The target is a band gap of 2.87 eV, within 0.10 eV, among 11 crystals of four elements. Each candidate is calculated in turn with PBE, using CP2K. The crystal structures had been relaxed with PBEsol before these calculations.

The mean atomic mass of each candidate is already known:

```
candidate	structure	mean atomic mass (u)
TaNbAl2O8	P2	37.98
BaSrCdO3	Imm2	64.23
NiCuAg4Sn2	Pm	98.89
Hf2TiSiO8	P2	46.74
Ba3Ti2SnO9	Cmmm	51.36
NaRePb2O6	Fm-3m	71.96
Sc4ZnCdO8	R3m	34.69
GaIn2Sb2As	Imm2	102.97
HfVMoC2	R3m	69.88
MnCrAsP	P3m1	53.21
HfTi2SiO8	Pmm2	35.86
```

For crystals of four elements, earlier results show that the band gap is mostly smaller where the mean atomic mass is higher. This rule guides which candidate comes next.

1. The first candidate is GaIn2Sb2As, with a band gap of 0.00 eV.
2. Since the result falls short of the target, Ba3Ti2SnO9 follows, its mean atomic mass being lower at 51.36 u. The result is 2.27 eV.
3. A straight line through the last two results puts the target at a mean atomic mass of about 37.72 u. Of the remaining candidates, TaNbAl2O8 comes nearest (37.98 u) and gives 3.36 eV.
4. The last two points, taken on a straight line, suggest a mean atomic mass of about 43.99 u. The best remaining match is Hf2TiSiO8, with 46.74 u, and its result is 2.67 eV.

No match was found. Judging by the results gathered and the rule used to steer the search, the expected mean atomic mass lies between 37.98 u and 46.74 u, but none of the candidates not yet tried falls within it. Of the crystals computed, Hf2TiSiO8 came closest, at 2.67 eV.